This page tracks a search: what biaxial strain in the (0001) plane brings the density of MgZnCdTe3 (P3m1) to 4.786 g/cm³, to within 0.005 g/cm³? The calculations use PBE in the unnamed plane-wave code. We can run the calculations only at -0.5, 0, +0.5 and +1 %.

The first run, at 0 %, gives 4.851 g/cm³.

The current value is too high. Physics tells us that stretching a crystal usually lowers its density. On that basis we pick +1 % next and get 4.789 g/cm³. This lies within the tolerance, so the search stops here after two runs.